## Which share of Si replaced by Ga brings the lattice parameter a of Si7Sn (Cm) to a set value

At which share of Si replaced by Ga does Si7Sn (Cm) have a lattice parameter a of 13.1450 Å, within 0.0080 Å? To find out, we run PBEsol calculations in VASP at several settings. Here the available settings are 0, 3.57, 7.14 and 14.29 %, and results exist for no others.

The first run, at 0 %, gives 13.0556 Å. We started at one end of the available settings, and the value there is too low. Only the settings on the opposite side can help, so the next run uses 7.14 % and yields 13.1467 Å. This meets the target of 13.1450 Å within the tolerance, which ends the search.